Which of 10 crystals of space group P-4m2 has a minimum optical phonon frequency of 75.98 cm⁻¹, within 3.00 cm⁻¹? To answer this, the minimum optical phonon frequency is computed with PET-OMAD-S, using UPET 0.3.1, for one candidate at a time. Earlier calculations give the bulk modulus of each candidate, as listed in the following table.

```
candidate   bulk modulus (GPa)
AlGa2InAs4                61.7
AlGa3P4                   79.3
Al3InSb4                  48.7
GaBAs2                    92.4
Ga3InAs4                  60.4
Na2InCuP2                 44.3
KNaHgTe2                  23.6
ZnCd2HgTe4                42.1
MgZnO2                   128.9
Zn2SeS                    69.3
```

In earlier results for crystals of space group P-4m2, those with a higher bulk modulus mostly had a higher minimum optical phonon frequency. The search relies on this trend when choosing candidates.

Starting with AlGa2InAs4, the search obtains a minimum optical phonon frequency of 49.04 cm⁻¹. Since the result is below the target, a crystal with a higher bulk modulus is chosen next. This is AlGa3P4, whose bulk modulus is 79.3 GPa, and its result is 81.67 cm⁻¹. A straight line through the last two results places the target at a bulk modulus of about 76.2 GPa. Of the remaining candidates, Zn2SeS comes nearest, with 69.3 GPa, and it gives 78.06 cm⁻¹. Since this result is within the tolerance of the target value, the search among the candidates is complete.